## Target volume per atom within crystals that contain iodine: candidate search

Which of 13 crystals that contain iodine has a volume per atom of 37.195 Å³, within 0.900 Å³? Candidates are calculated one after another with WC in SIESTA. The following table gives the mean atomic mass of each candidate, known in advance.

| candidate | mean atomic mass (u) |
|---|---|
| Au2IO3 (R-3m) | 94.8 |
| AgS4I (I4_1/a) | 60.5 |
| Na2PdI6 (Fm-3m) | 101.5 |
| Cs2AgSbI6 (P4/mmm) | 125.7 |
| RbAgI2 (P-3m1) | 111.8 |
| CuAgI2 (P-4m2) | 106.3 |
| CuAg3I4 (P-43m) | 111.8 |
| Rb2PdI6 (Fm-3m) | 115.4 |
| PbI2 (Pnma) | 153.7 |
| Zn2AsI (R3m) | 83.1 |
| AsTe2I (Pmma) | 114.3 |
| Rb2AgSbI6 (P4/mmm) | 116.2 |
| RbIO3 (R3m) | 52.1 |

In choosing among the candidates, use is made of the observation that, for crystals that contain iodine, a higher mean atomic mass mostly goes with a larger volume per atom.

1. RbAgI2 is calculated first, giving 36.054 Å³.
2. The result is too low. Rb2PdI6, whose mean atomic mass is higher at 115.4 u, follows and gives 37.242 Å³.

With two runs made in total, this crystal is identified as the one sought.